The task in this entry is to find, among 10 crystals of space group P-6m2, one whose minimum direct gap is 1.30 eV within 0.03 eV. Each candidate is calculated separately with r2SCAN+rVV10 in VASP 6.6.1. The following table collects the formation energies of the candidates, taken from earlier calculations.

<table>
<tr><th>candidate</th><th>formation energy (eV/atom)</th></tr>
<tr><td>ZnSnTeSe</td><td>-0.22</td></tr>
<tr><td>W3MoS8</td><td>-1.00</td></tr>
<tr><td>CuAgSi4N6</td><td>-0.68</td></tr>
<tr><td>SiSnC2</td><td>1.04</td></tr>
<tr><td>ScPbSbBr2</td><td>-0.58</td></tr>
<tr><td>GePbC2</td><td>1.59</td></tr>
<tr><td>W3MoO8</td><td>-2.09</td></tr>
<tr><td>ScPbAsBr2</td><td>-0.82</td></tr>
<tr><td>W3MoSe8</td><td>-0.64</td></tr>
<tr><td>W3MoTe8</td><td>-0.14</td></tr>
</table>

I choose candidates with the help of earlier results for crystals of space group P-6m2: in these, the formation energy and the minimum direct gap mostly move in opposite directions, so a higher formation energy points to a smaller minimum direct gap.

1. Beginning with W3MoO8, I get 1.36 eV.
2. To bring the value down I take W3MoS8, whose formation energy of -1.00 eV/atom is higher. It yields 1.53 eV.
3. Contrary to the rule of thumb, W3MoS8 lands further from the target. The formation energy evidently does not decide everything, and the search goes on. To bring the value down I take W3MoTe8, whose formation energy of -0.14 eV/atom is higher. It yields 0.93 eV.
4. A straight line through the last two results puts the target at a formation energy of about -0.67 eV/atom. Of the candidates left, CuAgSi4N6 comes nearest with -0.68 eV/atom, and it gives 0.62 eV.
5. The result for CuAgSi4N6 moved away from the target, against the rule of thumb, so formation energy is not all that counts. I continue the search. To bring the value up I take ScPbAsBr2, whose formation energy of -0.82 eV/atom is lower. It yields 1.30 eV.

This crystal fits 1.30 eV, and it ends the search after five runs.